## Search over biaxial strain in the (001) plane for a given effective hole mass in Li5PS4Cl2 (Amm2)

The aim is to find the biaxial strain in the (001) plane at which the effective hole mass of Li5PS4Cl2 (Amm2) comes to 1.31 mₑ, within 0.01 mₑ, using PBEsol calculations in Quantum ESPRESSO 7.5. The accessible settings are limited to -1, -0.5, 0 and +0.5 %, and no intermediate values can be run.

At 0 %, the first run gives 1.36 mₑ.

Too high so far. With only one run the direction is unknown, so +0.5 % is tried next and gives 1.41 mₑ.

The last two runs, joined by a straight line, put the target near -0.50 %. -0.5 % is the closest available setting and gives 1.31 mₑ.

That result lies within the tolerance, so the search stops here after three runs.